Selecting one of the point defects in crystals that contain silicon by its maximum gap near the Fermi level

This section describes how I searched 13 point defects in crystals that contain silicon for a maximum gap near the Fermi level of 1.17 eV (within 0.10 eV), computing the maximum gap near the Fermi level for each candidate in turn with PBE in Quantum ESPRESSO 7.5.

From earlier calculations, I have the following values of distance to the site's neighbours for the candidates.

\begin{tabular}{lrrr}
\hline
candidate & crystal structure & defect & mean distance to neighbours (Å) \\
\hline
Si3N4 & I-43d & 8.33\% Al & 1.8711 \\
Si2GeSnO8 & Pmmm & In-doped, cell of 48 atoms & 2.0635 \\
TiSiO4 & Cmmm & 6.25\% F & 2.0795 \\
Si5GeN8 & I-4 & Al-doped, cell of 28 atoms & 1.8938 \\
Mg2SiGeN4 & Pc & O-doped, cell of 32 atoms & 2.0418 \\
SiO2 & P4\_2/mnm & F-doped, −3.6\% biaxial strain in the (001) plane, cell of 24 atoms & 1.9381 \\
Si2PbC3 & Imm2 & Ge-doped, cell of 30 atoms & 2.0021 \\
Si3GeO8 & Immm & Sb-doped, cell of 48 atoms & 2.0509 \\
Si4GeC5 & Cm & As-doped, cell of 30 atoms & 2.2531 \\
RuSi & P2\_13 & As-doped, cell of 32 atoms & 2.7712 \\
Hf2SiSnO8 & I-4m2 & Ga-doped, cell of 48 atoms & 1.8467 \\
Si3Ge3N8 & R-3m & Sb-doped, cell of 28 atoms & 2.0182 \\
ZrSiC2 & P3m1 & 8.33\% Nb & 2.0567 \\
\hline
\end{tabular}

To choose among the candidates, I relied on earlier results for point defects in crystals that contain silicon: in these, the maximum gap near the Fermi level is mostly smaller where the distance to the site's neighbours is larger.

1. For the first candidate, O-doped Mg2SiGeN4, the calculation gives 2.65 eV.
2. To bring the result down, I turned to As-doped Si4GeC5, which has a larger distance to the site's neighbours of 2.2531 Å. Its result is 1.20 eV.

That is within the tolerance of the target, and I stopped the search at this crystal.